Sought is the biaxial strain in the (010) plane at which NbZn2BiN4 (Pm) has a volume per atom of 12.794 Å³, within 0.030 Å³. Calculations with PET-OMAD-S in UPET are used. Only -1.5, -0.75, 0, +0.75 and +1.5 % are supported as settings for new runs.

A first run is made at 0 %, giving 13.071 Å³. It is known that stretching a crystal usually gives it more volume. With the current value too high, −0.75 % was therefore chosen next, and 12.935 Å³ was obtained. The linear estimate based on the last two runs is −1.53 %. Taking the nearest available setting, −1.5 %, yields 12.802 Å³. This result lies within the tolerance of the target value, so no further runs were made.